## Screening films that contain sodium for a target electron affinity

Question: which of 9 films that contain sodium has an electron affinity of 3.3 eV, within 0.1 eV? The electron affinity is calculated with PBEsol in Quantum ESPRESSO 7.5, one candidate at a time.

From earlier calculations, the candidates have the following band gaps:

| candidate | crystal structure | film | band gap (eV) |
|---|---|---|---|
| NaScO2(11-20) | R-3m | 4.7 Å | 2.5 |
| NaAgH2F4(010) | C2/m | 8.8 Å | 2.7 |
| Na2YBiS4(11-20) | – | 8 Å, Y at the surface | 2.7 |
| NaBeAs(11-20) | P6_3/mmc | 5.7 Å | 1.3 |
| NaSi2N3(110) | Cmc2_1 | 4.8 Å | 2.8 |
| NaPF6(001) | Fm-3m | 11.7 Å | 7.2 |
| NaLaS2(110) | I4_1/amd | 6.1 Å | 1.9 |
| K3Na2Cl5(010) | Immm | 9.1 Å | 5.0 |
| NaNO2(100) | Imm2 | 3.5 Å | 2.8 |

Earlier results for films that contain sodium show that a larger band gap mostly goes with a smaller electron affinity, which guides the choice.

The first candidate, NaAgH2F4(010), gives 3.1 eV. To go up, the next choice is NaLaS2(110), whose band gap of 1.9 eV is smaller. It gives 2.4 eV. NaLaS2(110) breaks the rule of thumb and moves away from the target. Since band gap is not all that counts, the search goes on. Since the result falls short of the target, the next candidate is chosen with a smaller band gap. This is NaBeAs(11-20), with a band gap of 1.3 eV, and its calculation yields 3.3 eV. This is the crystal that was wanted, and the search ends.